Finding the biaxial strain in the (110) plane that gives AlB3N4 (P-4m2) the strain normal to the plane we want

Our task is to find the biaxial strain in the (110) plane at which AlB3N4 (P-4m2) has a strain normal to the plane of 0.9 %, within 0.2 %. We shall do this by running r2SCAN calculations in VASP. Only the following settings are available for the runs: -3, -1.5, +1.5 and +3 %.

Our first calculation is at -3 %. The result is 1.9 %. At the moment the value is too high. It helps to recall that a crystal that is stretched in a plane usually gets thinner across it. Following this, we choose +1.5 %, and the result is -1.0 %. If we draw a straight line through the last two results, it meets the target at roughly -1.4 %. We therefore run at -1.5 %, the closest available setting, and get 1.0 %. That falls within the tolerance, and the search is complete.

Here, in order, is the full list of runs that we have just worked through.

| strain (%) | normal strain (%) |
|---|---|
| -3 | 1.9 |
| 1.5 | -1.0 |
| -1.5 | 1.0 |